It is to be found which of 8 crystals that contain hafnium reaches a shear modulus of 40.56 GPa to within 3.00 GPa. For this, LAK calculations in VASP 6.6.1 are run on one candidate at a time.

Values of formation energy from earlier calculations are given below for each candidate.

| candidate | formation energy (eV/atom) |
|---|---|
| HfPtSi (half-Heusler) | −1.080 |
| HfPbO3 (cubic perovskite) | −2.924 |
| SrHfSe3 (cubic perovskite) | −1.560 |
| HfSi2GeO8 (Immm) | −2.721 |
| SrHfO3 (cubic perovskite) | −3.740 |
| SrHfS3 (cubic perovskite) | −1.972 |
| HfSiC2 (P-4m2) | −0.075 |
| HfO2 (fluorite) | −3.854 |

In choosing candidates, use is made of earlier results for crystals that contain hafnium, in which a lower shear modulus was mostly found where the formation energy was higher.

A first calculation was made for SrHfSe3, giving 31.84 GPa.

To bring the result up, a candidate with a lower formation energy is needed. The next calculation is for SrHfS3, with a formation energy of −1.972 eV/atom, and gives 42.39 GPa.

This is the crystal that was looked for, and no further candidates are examined. In total, two runs were required.